At which pressure does the minimum direct gap of GaHgCl4 (P-1) reach 2.888 eV, within 0.005 eV? Calculations with LDA in GPAW are used to find out. The structures used here are those obtained by relaxation with HSE06+D3. Results can be obtained at 0, 1, 2 and 4 GPa, but not at intermediate settings.

The first run, at 1 GPa, gives 2.873 eV. The value is below the target, but the direction of change is not yet known. At 0 GPa, a second run gives 2.886 eV. This meets the tolerance. The search is complete.